The question is at which pressure the mean nearest-neighbour distance of CsRbSr2I6 (P4/mmm) reaches 3.41 Å, within 0.01 Å. Calculations with SevenNet-l3i5 in SevenNet answer it. The set of accessible settings is limited to 0, 1, 2 and 4 GPa.

At 0 GPa, the first run gives 3.49 Å. The last result was too high. It follows from physics that pressure usually brings the atoms closer together. The search accordingly proceeds to 2 GPa. The run gives 3.36 Å.

By a straight line through the last two points, the target lies near 1.2 GPa. 1 GPa is the nearest setting available. It yields 3.42 Å. This matches the target of 3.41 Å closely enough. The search ends.